We have 14 crystals that contain iron and want the one whose maximum instantaneous d-shell moment is 1.767 μB, give or take 0.100 μB. Using PBEsol+DMFT in w2dynamics, we compute the maximum instantaneous d-shell moment candidate by candidate. The geometries come from an earlier relaxation with r2SCAN. The DMFT results are for the paramagnetic state at 600 K. For reference, these are the maximum lasting d-shell moments of the candidates from earlier calculations.

| candidate | max. lasting moment of a d shell (μB) |
|---|---|
| FeCoRuGe (F-43m) | 2.65 |
| GaFeCo2 (Heusler) | 2.60 |
| ScFeCo (Imma) | 1.33 |
| Ba2FeF6 (I4/mmm) | 3.90 |
| AlGaFe2Co4 (P4/mmm) | 2.59 |
| Sr2LuFeO6 (Fm-3m) | 2.90 |
| Hf2FeNiO6 (R3) | 3.85 |
| Fe2Se3 (R-3c) | 0.58 |
| Ba2TaFeO6 (P4/mmm) | 4.65 |
| Al3Fe4 (I4/mmm) | 1.56 |
| Sr2TaFeO6 (P4/mmm) | 4.60 |
| FeCo4Ni4 (I4/mmm) | 2.25 |
| BaSr2Fe3O9 (P-3m1) | 3.76 |
| In12FeOs3 (Amm2) | 0.13 |

The choice is guided by earlier results for crystals that contain iron, in which those with a larger maximum lasting d-shell moment mostly have a larger maximum instantaneous d-shell moment.

1. Starting with GaFeCo2, we get 2.802 μB.
2. Since the result is above the target, we pick ScFeCo, with a smaller maximum lasting d-shell moment of 1.33 μB. Result: 2.147 μB.
3. Going by a straight line through the last two points, a maximum lasting d-shell moment of about 0.59 μB should hit the target. The nearest candidate left is Fe2Se3 (0.58 μB), giving 1.794 μB.

This is the crystal we were looking for, found after three runs.